Selecting among films that contain oxygen by electron affinity

The aim here is to find which of 11 films that contain oxygen has an electron affinity of 4.36 eV within 0.10 eV, calculating the electron affinity with PBE+D3 in GPAW 26.7.0 for one candidate at a time. The calculations start from structures that had already been relaxed with PBEsol.

Earlier calculations give the band gap of every candidate, and these values are collected in the following table.

| candidate | crystal structure | film | band gap (eV) |
|---|---|---|---|
| CeO2(111) | fluorite | 6.2 Å | 1.90 |
| Bi2SeO2(101) | I4/mmm | 11.1 Å | 1.39 |
| BeO(001) | P4_2/mnm | 12.1 Å | 5.49 |
| Ga2O3(100) | C2/m | 17.9 Å | 2.28 |
| Lu2O3(0001) | P-3m1 | 5.6 Å | 3.43 |
| Al3Cu2AgO6(100) | C2/m | 12.9 Å | 0.45 |
| Sn3PbO8(100) | Cmmm | 6.8 Å | 0.99 |
| CdO(110) | zinc blende | 10.8 Å | 0.45 |
| BiAsO4(001) | I4_1/a | 8.7 Å | 2.60 |
| Cd2H2BrClO2(11-20) | P3m1 | 9.2 Å | 2.70 |
| SiO2(0001) | P3_221 | 9.1 Å | 3.79 |

The choice of candidates was guided by a trend seen earlier for films that contain oxygen: where the band gap is larger, the electron affinity is mostly smaller.

The search begins with Cd2H2BrClO2(11-20), which gives an electron affinity of 4.03 eV.

As the result falls short of the target, Ga2O3(100), with a smaller band gap of 2.28 eV, is calculated next and gives 4.73 eV.

The two most recent results, joined by a straight line, point to a band gap near 2.50 eV, and BiAsO4(001), with 2.60 eV the closest of those left, gives 4.27 eV.

This is the crystal that was sought, and the search ends here.